Determination of the strain along [100] under uniaxial stress that sets the mean nearest-neighbour distance of CsPbBrCl2 (P4/mmm)

At which strain along [100] under uniaxial stress does the mean nearest-neighbour distance of CsPbBrCl2 (P4/mmm) come to 3.0559 Å, to within 0.0020 Å? Calculations with PBEsol in Quantum ESPRESSO 7.5 are used to find out. Calculations are available only at the following settings: -3, -2, -1 and 0 %.

The first run, at 0 %, gives 3.0680 Å. Given that the present value is too high and that stretching a crystal usually moves its atoms apart, the appropriate next setting is −2 %. It gives 3.0417 Å.

A straight line through the last two points meets the target at about −0.9 %, so the next run is at −1 %, the nearest available setting. It gives 3.0548 Å. The result is within the tolerance, so no further runs are needed. Total: three runs.